Worked example: choosing among crystals of space group P4/mmm by volume per atom

In this exercise we search among 9 crystals of space group P4/mmm for one whose volume per atom is 12.2 Å³ within 0.4 Å³. Each candidate is calculated in turn with rVV10 in VASP 6.6.1. Before any calculation, the mean atomic mass of all candidates is known. It is listed below.

| candidate | mean atomic mass (u) |
|---|---|
| HgPb3O4 | 110.8 |
| Al4Ni3Pd | 48.8 |
| Al4Ni3Ag | 49.0 |
| ZnO | 40.7 |
| MgPb3O4 | 88.7 |
| CdSnSe2 | 97.3 |
| Al4CoNi3 | 42.9 |
| MgSnS2 | 51.8 |
| FeSi2 | 37.3 |

To guide the choice, we use what earlier results for crystals of space group P4/mmm show, namely that a higher mean atomic mass usually comes with a larger volume per atom. The first candidate is Al4Ni3Pd, and its volume per atom comes out as 12.9 Å³. Since the result is too high, we choose Al4CoNi3, whose mean atomic mass of 42.9 u is lower. The calculation gives 12.1 Å³. This crystal is therefore the one we were looking for.